Matching of a target density within a set of crystals that contain zinc

Calculations with PBEsol in VASP are used to find, among 12 crystals that contain zinc, a crystal whose density equals 8.03 g/cm³ to within 0.30 g/cm³. Only one candidate is calculated at a time. Known values of the mean atomic mass are collected for every candidate in the table below.

<table>
<tr><th>candidate</th><th>mean atomic mass (u)</th></tr>
<tr><td>ZrZn2In (P4/mmm)</td><td>84</td></tr>
<tr><td>ZrZn3 (I4/mmm)</td><td>72</td></tr>
<tr><td>MgZn4In3Pt4 (Pmm2)</td><td>118</td></tr>
<tr><td>CaZn5CdNi5 (P3m1)</td><td>64</td></tr>
<tr><td>Rb2ZnF4 (I4/mmm)</td><td>45</td></tr>
<tr><td>LiZnGe (P6_3mc)</td><td>48</td></tr>
<tr><td>Na2Zn (I4/mcm)</td><td>37</td></tr>
<tr><td>Zn2CuAuSi2 (F222)</td><td>75</td></tr>
<tr><td>Zn3Cu3P4 (P-43m)</td><td>51</td></tr>
<tr><td>Zn2GaAgTe4 (I-42m)</td><td>102</td></tr>
<tr><td>ZnPd2Bi (Heusler)</td><td>122</td></tr>
<tr><td>Zn2SnPbSb2As2 (Fmm2)</td><td>106</td></tr>
</table>

In earlier results for crystals that contain zinc, the mean atomic mass and the density mostly increase together. This relation, limited to crystals that contain zinc, served as a guide in the search.

A first calculation is performed for LiZnGe and yields a density of 5.07 g/cm³.

A crystal with a higher mean atomic mass is required because the result lies below the target. Zn2CuAuSi2, with a mean atomic mass of 75 u, is calculated next and gives 8.22 g/cm³.

This crystal is thus the one sought, and no further candidates were calculated. In total, two runs were made.